# Which strain along [100] under uniaxial stress gives Fe6Co6NiPt (P4mm) the density we want

Take Fe6Co6NiPt (P4mm). Which strain along [100] under uniaxial stress gives it a density of 9.327 g/cm³, to within 0.004 g/cm³? We'll find out by running MACE-MPA-0 in MACE. We can't pick any setting we like. We can run at -1.5, 0, +1.5 and +3 %, and only there.

At +3 %, the result is 9.318 g/cm³. That's our starting point. Our value is too low. Because stretching a crystal usually lowers its density, the next step is 0 %. It gives 9.367 g/cm³. So the target lies between the results at 0 % and +3 %. We pick +1.5 %, which sits between them. It gives 9.339 g/cm³. No setting hits the target. 9.327 g/cm³ falls between the results of +1.5 % and +3 %, which are neighbours. Both miss the tolerance. +3 % comes closest, at 9.318 g/cm³. Drawing a line between them, we would hit the target near +2.4 %.

Let's put all the runs in one table, first to last.

```
strain (%)  density (g/cm³)
3                     9.318
0                     9.367
1.5                   9.339
```